We look for the biaxial strain in the (0001) plane that brings the density of Co3NiSi8 (R-3m) to 4.803 g/cm³, within 0.010 g/cm³, using PBE calculations in VASP 6.6.1. We can compute the crystal only at 0, +1, +2 and +3 %.

Starting at 0 %, we get 4.936 g/cm³. So far the result is too high, and physics points the way: stretching a crystal usually lowers its density. The search therefore tries +2 % and obtains 4.809 g/cm³. That meets the target of 4.803 g/cm³ within the tolerance, so no further runs are needed.